## Co2CuAg (Cm): finding the share of Co replaced by Rh that gives a chosen lattice parameter b

The target is a lattice parameter b of 4.503 Å for Co2CuAg (Cm), to within 0.003 Å. Runs with PBEsol in the unnamed code at different values of the share of Co replaced by Rh are used to locate it. The calculations are restricted to the following settings: 0, 25, 50, 75 and 100 %.

The first run, at 0 %, gives 4.389 Å. The starting setting was at one end of the range, and the value it produced is too low. This leaves only settings on one side to try. We therefore continue with 25 %, which yields 4.495 Å. The last step went the right way but not far enough, so the next run is at 50 %, further on. It gives 4.503 Å. Since this matches the target of 4.503 Å within the tolerance, no further runs are needed.